To find out which thickness of a film with (001) faces gives HfO2 (P2_1/c) an electron affinity of 2.23 eV, within 0.03 eV, we carry out a series of HSE06+D3(BJ) calculations in the unnamed code. The geometries used here come from an earlier relaxation with PBE. Calculations are available only at the following settings: 5.3, 7.9, 10.6 and 13.2 Å.

A first calculation at 13.2 Å yields 2.79 eV. Starting at the limit of the range, the first run gave too high a value. The remaining settings all lie on one side of it. Of these, 10.6 Å comes next. Its run gives 2.36 eV. That moved in the right direction without reaching the target. A run further on, at 7.9 Å, gives 2.35 eV. Continuing in the same direction to 5.3 Å gives 2.24 eV, as the previous step had not gone far enough. The result lies within the tolerance of the target value, so no further runs are needed.